The aim is the strain along [11-20] under uniaxial stress at which In3Ni2 (P-3m1) has a density of 9.040 g/cm³ (tolerance 0.005 g/cm³). Runs were done with LDA in CP2K. Only -1.6, -0.8, 0, +0.8 and +1.6 % can be run, and nothing in between.

A first run at 0 % yields 9.091 g/cm³.

Current result: too high. Stretching a crystal usually lowers its density, so the correction points one way, and +1.6 % is the next run. It gives 9.037 g/cm³.

The target was 9.040 g/cm³, and this result is within the tolerance, which ends the search.

If exactly 9.040 g/cm³ is wanted, interpolating the runs gives roughly +1.511 %.